The question is which biaxial strain in the (0001) plane gives SrSb2O6 (P-31m) a band gap of 2.585 eV, within 0.040 eV. It is answered by calculations with PBE+D3(BJ), carried out in CP2K 2026.2. Calculations are available only at the following settings: -1.5, 0, +1.5 and +3 %.

The search begins at −1.5 %, which gives 2.863 eV.

With the first value too high at an end of the available range, all remaining settings lie on one side of it. Next comes 0 %, at which the result is 2.590 eV. At 0 %, with 2.590 eV, the target of 2.585 eV is met after two runs.